At which pressure does YAlO3 (P3m1) have a band gap of 4.68 eV, to within 0.02 eV? Calculations with G0W0@PBE in ABINIT are used to answer this. As input, the calculations used structures previously relaxed with PBEsol. For now, the runs are limited to the settings 0, 2, 4 and 6 GPa.

A first run at 0 GPa comes out at 4.45 eV. Too low at the extreme setting means the remaining settings are all on one side. The next run uses 4 GPa and returns 4.69 eV. This lies within the tolerance, so the search ends here.